The task is to find, among 10 crystals of space group P3m1, a crystal with an effective hole mass of 0.356 mₑ, to within 0.030 mₑ, calculating one candidate at a time with r2SCAN in VASP.

To start with, this is the band gap of each candidate from earlier calculations:

```
candidate	band gap (eV)
ZnPb3Se2S2	1.27
CaHfS3	1.37
GaIn5P6	0.83
GaBPN	0.75
AlIn2N3	0.72
Sc2BN3	2.00
Lu2YSc3O9	3.84
Al5In3P8	1.55
Al3In5N8	0.90
Y3Sc2InN6	0.86
```

Among earlier results for crystals of space group P3m1, those with a larger band gap mostly have a larger effective hole mass, so that is what guides the choice here.

The first candidate is Al5In3P8, with an effective hole mass of 0.391 mₑ. The value lies above the target. A crystal with a smaller band gap should help, so CaHfS3 (1.37 eV) is next, giving 0.672 mₑ. For CaHfS3 the rule of thumb fails, and the result drifts away from the target. So the band gap isn't everything, and we carry on. We're above the target, so we pick AlIn2N3, whose band gap of 0.72 eV is smaller. That gives 0.362 mₑ. So the search stops here, since this crystal is the one we were after, found after three runs.